Which of 13 crystals that contain gallium reaches a band gap of 2.4 eV, within 0.2 eV? To answer this, the band gap is calculated with HSE06@PBE in GPAW, one candidate after another. The crystal structures used in these calculations had previously been relaxed with PBEsol. Already known for each candidate is the mean atomic mass, which the following table lists.

| candidate | mean atomic mass (u) |
|---|---|
| ZnGaPS (R3m) | 50 |
| Al3Ga3InN7 (Cm) | 36 |
| Al2Ga3InAs4P2 (Pm) | 62 |
| YGa2N3 (Cm) | 45 |
| YGaO3 (I4/mcm) | 41 |
| GaBTeO2 (Cc) | 48 |
| GaInF6 (R-3) | 37 |
| Ga2CdSe4 (I-42m) | 81 |
| GaInBN3 (Cm) | 40 |
| AlGa10SbP12 (P1) | 51 |
| Ga4GeO8 (C2/m) | 37 |
| AlGa5Sb6 (Pm) | 92 |
| MgGaInO4 (R3m) | 39 |

Among crystals that contain gallium, a higher mean atomic mass has mostly gone together with a smaller band gap in earlier results, which provides a guide for the search.

For the first candidate, Ga4GeO8, the result is 4.1 eV. The result is too high, so a candidate with a higher mean atomic mass is needed, and AlGa10SbP12, at 51 u, gives 0.7 eV. Drawing a straight line through the two most recent results places the target near a mean atomic mass of 44 u, so YGa2N3, the closest of those left at 45 u, is calculated next and yields 2.4 eV. This crystal is therefore the one that was sought, and the search ends here.